The task is to find, among 11 crystals of space group Pbcn, a crystal whose shear modulus is 94 GPa within 3 GPa. Each candidate is computed in turn with MACE-MPA-0 in MACE. Here are the candidates together with their mean nearest-neighbour distance, taken from earlier calculations.

```
candidate  mean nearest-neighbour distance (Å)
Al2O3                                   1.8736
Ga2O3                                   1.9596
SnO2                                    2.0626
Y2S3                                    2.7125
ScTaO4                                  1.9824
YTaO4                                   1.9988
Sc2O3                                   2.0797
In2O3                                   2.1689
Y2O3                                    2.2494
NbAlO4                                  1.9050
ZnTe2O5                                 1.9398
```

Since earlier results for crystals of space group Pbcn show that a larger mean nearest-neighbour distance mostly comes with a lower shear modulus, the mean nearest-neighbour distance serves as a guide.

1. Starting with YTaO4, the calculation gives a shear modulus of 79 GPa.
2. To bring the value up, the next candidate has a smaller mean nearest-neighbour distance: NbAlO4 (1.9050 Å). It returns 91 GPa.

That result matches the target of 94 GPa, and the search stops after two runs.